Which of these 14 crystals that contain cadmium has a density of 6.49 g/cm³, give or take 0.08 g/cm³? We work through them one by one with MACE-MPA-0+D3(BJ) runs in MACE. For guidance, the mean atomic mass of each candidate, already known:

| candidate | structure | mean atomic mass (u) |
|---|---|---|
| MgZnCdTe3 | P6_3mc | 97.5 |
| Cd3SeS2 | P-3m1 | 80.1 |
| Cd4Pb2SeS5 | P3m1 | 91.9 |
| CdTe | P3_221 | 120.0 |
| CdS | NiAs type | 72.2 |
| Mg3Zn2CdO6 | P3m1 | 34.3 |
| CdHg4Te5 | Imm2 | 155.3 |
| Zn2CdHgS4 | Pm | 71.5 |
| Cd3Hg3Se5S | P3m1 | 113.8 |
| Cd2Hg2TeSeS2 | Pm | 112.1 |
| MgZn2CdTe4 | Pm | 97.2 |
| ZnCdO2 | P-4m2 | 52.4 |
| Mg2ZnCdCl8 | P-1 | 42.5 |
| Zn4CdTeSe4 | Imm2 | 81.7 |

For crystals that contain cadmium, past results show mean atomic mass and density mostly rising together: a higher mean atomic mass, a higher density. That steers the search.

CdS goes first and gives 5.96 g/cm³. Too low, so we chose Zn4CdTeSe4, with a higher mean atomic mass of 81.7 u. It gives 5.43 g/cm³. The result for Zn4CdTeSe4 goes against the guide, so there is more at play than mean atomic mass. We keep going. Since the result lies below the target, we turn to a crystal with a higher mean atomic mass. This is Cd3Hg3Se5S, at 113.8 u, and it gives 6.59 g/cm³. From a straight line through the last two results, we'd want a mean atomic mass near 111.0 u. Cd2Hg2TeSeS2 comes nearest (112.1 u) and gives 6.45 g/cm³. So this crystal is the one the search was after. Done after four runs.